**Biaxial strain in the (100) plane needed for a chosen in-plane stress in SiGe2SnO8 (C2)**

We look for the biaxial strain in the (100) plane at which SiGe2SnO8 (C2) has an in-plane stress of −0.85 GPa. A deviation of up to 0.10 GPa is accepted. Each run is a PBEsol calculation with VASP. Runs can be done at -3, -1.5, +1.5 and +3 % and nowhere else. Any answer has to come from one of these settings.

Starting point: +1.5 %. This gives 0.54 GPa. The last result is too high. The relevant physics is that more stretching needs more tensile stress. −3 % lies on the side this suggests. Its result is −1.16 GPa. A straight line through the last two runs reaches the target at about −2.2 %. The nearest available setting is −1.5 %, which gives −0.56 GPa. No setting reaches the target of −0.85 GPa. The results for −3 % and −1.5 % lie on either side of it. Neither is within the tolerance. The closest is −1.5 %, with −0.56 GPa. A straight line between the two results reaches the target at about −2.2 %.